Among 11 crystals that contain silicon, we are looking for one with an effective electron mass of 0.512 mₑ, within 0.020 mₑ. We compute the effective electron mass for one crystal after another, using HSE06 in VASP. Here is the band gap for each candidate, known from earlier calculations:

| candidate | structure | band gap (eV) |
|---|---|---|
| ZnSiSbP | I2_12_12_1 | 1.1 |
| Zn2SiSnP4 | I-4 | 2.1 |
| TiSiO4 | P6_3mc | 5.9 |
| SiO2 | P3_221 | 7.7 |
| MgSiO3 | Cmcm | 7.1 |
| La2MgSiO6 | R-3 | 5.6 |
| CdCuAgSiSe4 | I-4 | 1.4 |
| SrSiO3 | cubic perovskite | 4.8 |
| Si5SnN8 | Pm | 4.6 |
| Al2InSi3C3N3 | P31m | 4.1 |
| HfCd4SiO8 | P2/m | 2.7 |

To choose the next candidate, we lean on earlier results for crystals that contain silicon, which show that those with a larger band gap mostly have a larger effective electron mass.

Starting with MgSiO3, the effective electron mass is 0.385 mₑ. As the result falls short of the target, SiO2, with a larger band gap of 7.7 eV, is calculated next and gives 0.506 mₑ. This is the crystal we were looking for, so the search ends here.